### Picking one of the crystals of space group P3_121 by its band gap

Question: which of 8 crystals of space group P3_121 reaches a band gap of 1.56 eV, within 0.10 eV? Candidates are taken one by one and calculated with PBEsol in CP2K.

Below, the candidates are listed with their known mean atomic masses.

```
candidate,mean atomic mass (u)
GeO2,35
Se,79
Te,128
SnO2,50
TiO2,27
GaPO4,27
GaAsO4,35
S,32
```

For crystals of space group P3_121, earlier results suggest that mean atomic mass and band gap move in opposite directions: a higher mean atomic mass usually means a smaller band gap. This is how the candidates are chosen. The search begins with Te, whose band gap is 0.00 eV. Below the target. Next is Se, with a mean atomic mass of 79 u, which is lower. The calculation gives 0.29 eV. Too low, so a lower mean atomic mass is wanted next. SnO2, with 50 u, gives 1.53 eV. The result is within the tolerance. This is the crystal we were searching for.